At which biaxial strain in the (001) plane does the band gap of PbSe (rock salt) reach 0.351 eV, within 0.009 eV? This is answered with PW91 calculations in VASP 6.6.1. Runs are available only at -1.6, -0.8, 0, +0.8 and +1.6 %.

Starting at 0 %, the calculation gives 0.395 eV. Too high. With one run the direction is unknown, so a second run is made at -0.8 %: 0.348 eV. This is within tolerance. The search ends. Exactly 0.351 eV corresponds, by interpolation, to about -0.749 %.